We search 10 crystals of space group Cm that contain nitrogen for a maximum zone-centre phonon frequency without LO shift of 562.8 cm⁻¹ within 10.0 cm⁻¹, computing one candidate at a time with MACE-MPA-0 in MACE 0.3.16. The table gives the mean atomic mass, already known, for every candidate.

```
candidate    mean atomic mass (u)
Ga3SbAsPN2                  58.10
Al3Ga2SbN6                  35.52
Cr7MoN8                     35.75
YAlGaN3                     37.94
AlGa4InN6                   42.06
YGaN2                       46.66
Zr3Ti3WN7                   49.94
Al4In2As3N3                 50.36
ScIn2BN4                    42.68
LuY3Si6N8O6                 34.09
```

Earlier results for crystals of space group Cm that contain nitrogen show that a higher mean atomic mass mostly goes with a lower maximum zone-centre phonon frequency without LO shift. We use this to choose the next candidate.

For YAlGaN3, the first candidate, you obtain 675.4 cm⁻¹.

To bring the value down, you take Al4In2As3N3, with a higher mean atomic mass (50.36 u), and obtain 623.5 cm⁻¹.

From a linear estimate, the target sits at a mean atomic mass of about 64.89 u. Ga3SbAsPN2, with 58.10 u, is the nearest candidate left and gives 395.6 cm⁻¹.

After three runs, the search stops. The results and the search rule put the mean atomic mass of the wanted crystal between 50.36 u and 58.10 u. No untried candidate falls in this window, so the search returns no crystal. Of all results, Al4In2As3N3 comes closest, with 623.5 cm⁻¹.